Which biaxial strain in the (11-20) plane gives LiTiS2 (P-3m1) a density of 3.16 g/cm³, within 0.01 g/cm³? We find out by calculation with PBEsol in Quantum ESPRESSO 7.5. Only the settings -0.8, 0, +0.8 and +1.6 % are open to us.

The search starts at 0 %, which gives 3.24 g/cm³. At this point the value is too high. A known fact helps here: stretching a crystal usually lowers its density. It points the search toward +0.8 %. The value for +0.8 % is 3.20 g/cm³. The last two runs define a straight line. That line hits the target at roughly +1.60 %. The run at +1.6 %, the nearest setting, gives 3.16 g/cm³. This meets the target within the tolerance. The search took three runs.